Goal: find the strain along [100] under uniaxial stress that brings the uniaxial stress of AlB5P6 (Cm) to 4.733 GPa within 0.500 GPa, using PBE calculations in VASP 6.6.1. The settings open to me are -1.6, -0.8, +0.8 and +1.6 %. Nothing in between can be run.

At +0.8 % the result is 2.237 GPa. It is known that more stretching needs more tensile stress. The value I have is too low, so I stepped to +1.6 % on the appropriate side and obtained 4.415 GPa. This is close enough to the target of 4.733 GPa, and the search ends after two runs.